**Finding the strain along [010] under uniaxial stress that gives Fe2NiPt (P2/m) a chosen density of states near the Fermi level**

LDA calculations in FLEUR MaX-R8.1 are used to find the strain along [010] under uniaxial stress at which the density of states near the Fermi level of Fe2NiPt (P2/m) equals 0.928 states/eV per atom to within 0.004 states/eV per atom. Before these calculations, all structures were relaxed with a different method, PBE. Runs are available at -1.5, 0, +1.5 and +3 % and at no other settings.

The first run, at 0 %, gives 0.949 states/eV per atom.

The result is too high, but a single run says nothing about which way to go. A second run at -1.5 % gives 0.929 states/eV per atom.

The result is close enough to the target of 0.928 states/eV per atom, and no further runs are needed.